At what pressure does the lattice parameter a of WMoP2I2 (P-6m2) reach 3.299 Å, within 0.005 Å? Calculations with PBE+D3(BJ) in VASP answer this. Calculations can be done for 0, 2, 4, 6 and 8 GPa and for no other setting.

Start at 0 GPa. This gives 3.327 Å. The result is too high, and pressure usually shortens the lattice parameters. So 2 GPa is the next setting. It yields 3.299 Å. This meets the target, 3.299 Å, within the tolerance. The search took two runs.